Goal: find the thickness of a film with (10-10) faces at which the electron affinity of CdS (wurtzite) reaches 4.32 eV, within 0.02 eV. Calculations with PBE in VASP 6.6.1 answer this. Calculations are available at 7.3, 10.9, 14.5 and 18.1 Å and at no other settings.

At 18.1 Å the result is 4.65 eV. First run at an end of the range: too high. Remaining settings all lie on one side, and 10.9 Å is next, with 4.48 eV. The last step went the right way but not far enough, so the next run is at 7.3 Å, further on. It gives 4.33 eV. The search ends with this run, as the result lies within the tolerance.